This search covers 10 crystals that contain magnesium. The goal is an effective hole mass of 2.183 mₑ within 0.030 mₑ, and we calculate candidates one at a time using r2SCAN in VASP.

Earlier calculations give the band gap of each candidate, listed below.

```
candidate              band gap (eV)
Mg2ZnCdHg2Te6 (Pmm2)            1.06
Mg2Cd3HgTe6 (C2)                1.32
MgMnTeSe (Pmm2)                 2.17
Ca2MgTe3 (P-3m1)                2.08
Mg2Cd4Te5S (Cm)                 1.57
SrMg2N2 (P-3m1)                 2.42
CaMg3Te8 (R-3)                  1.58
Mg3Zn2Hg3S8 (C2/m)              1.88
CaMgSi2O6 (C2/c)                5.93
MgSiSbAs (I2_12_12_1)           1.01
```

In earlier results for crystals that contain magnesium, the ones whose band gap is larger mostly have an effective hole mass that is larger, so the band gap is a useful guide here.

1. First up is Mg2Cd4Te5S, with an effective hole mass of 0.328 mₑ.
2. Too low a value calls for a larger band gap. The candidate CaMgSi2O6, with 5.93 eV, is calculated next and gives 2.166 mₑ.

This is the crystal we were looking for, so the search stops here.